### Pressure required for a given maximum zone-centre phonon frequency without LO shift of Si7Ge (Cm)

Problem: find the pressure at which the maximum zone-centre phonon frequency without LO shift of Si7Ge (Cm) reaches 507 cm⁻¹ within 1 cm⁻¹. The maximum zone-centre phonon frequency without LO shift is calculated with PET-MAD-S 1.6 in UPET 0.3.1. Runs can be performed at 0, 0.5, 1, 1.5 and 2 GPa, and at no other setting.

A first calculation at 0 GPa returns 503 cm⁻¹. An extreme setting was used first and gave a value below the target. The search is thus confined to the settings on the opposite side, of which 1 GPa is taken next. It yields 510 cm⁻¹. The linear estimate based on the last two runs is 0.57 GPa. At 0.5 GPa, the nearest setting available, the result is 507 cm⁻¹. The result lies within the tolerance, so the search ends here.

Every run from the preceding description appears in the table below, in sequence.

| pressure (GPa) | max. phonon at Γ, no LO shift (cm⁻¹) |
|---|---|
| 0 | 503 |
| 1 | 510 |
| 0.5 | 507 |